## Crystals that contain gallium: locating a crystal by its mean nearest-neighbour distance

Question: which of 14 crystals that contain gallium has a mean nearest-neighbour distance of 2.516 Å, within 0.020 Å? Mean nearest-neighbour distance was calculated one candidate at a time with revTPSS in VASP.

The mean atomic mass of each candidate is already known:

| candidate | mean atomic mass (u) |
|---|---|
| Ga2AsN (P3m1) | 57 |
| AlGaF6 (R-3) | 26 |
| AlGa4As5 (I-4) | 68 |
| Ga3InSbP3 (Cm) | 67 |
| GaN (zinc blende) | 42 |
| GaSb (zinc blende) | 96 |
| GaInAs2 (P-4m2) | 84 |
| TiGaNi2 (Heusler) | 59 |
| GaNi6Si (P4/mmm) | 56 |
| Sc2GaN3 (I4/mmm) | 34 |
| Ga6In2SbAsP6 (P1) | 64 |
| AlGaIn2P4 (I-4) | 56 |
| GaInSbAs (R3m) | 95 |
| GaB3As4 (Pmm2) | 50 |

In crystals that contain gallium, the mean atomic mass and mean nearest-neighbour distance have mostly moved together in earlier results: a higher mean atomic mass, a larger mean nearest-neighbour distance. That is used to pick the next candidate.

1. Starting with Ga3InSbP3, the mean nearest-neighbour distance comes out as 2.412 Å.
2. That is below target. Next is AlGa4As5, with a higher mean atomic mass of 68 u. Result: 2.456 Å.
3. Below target, so the next candidate has a higher mean atomic mass: GaInAs2 at 84 u. It gives 2.521 Å.

This crystal meets the target within the tolerance. Total: three runs.